The question here is at which biaxial strain in the (100) plane the volume per atom of Ba2TiSnO6 (P4/mmm) reaches 14.05 Å³, within 0.02 Å³. We answer it with PET-OMat-S calculations in UPET. The settings we can run are -0.8, 0, +0.8 and +1.6 %, and those are the only ones available to us.

First we try 0 %. The result is 13.91 Å³. The result is too low. It helps to recall that stretching a crystal usually gives it more volume. Following that, we try +1.6 %, which gives 14.21 Å³. If we draw a straight line through the last two points, it hits the target near +0.75 %. So we run at +0.8 %, the closest available setting, and get 14.06 Å³. This result is close enough to the target of 14.05 Å³, which ends the search.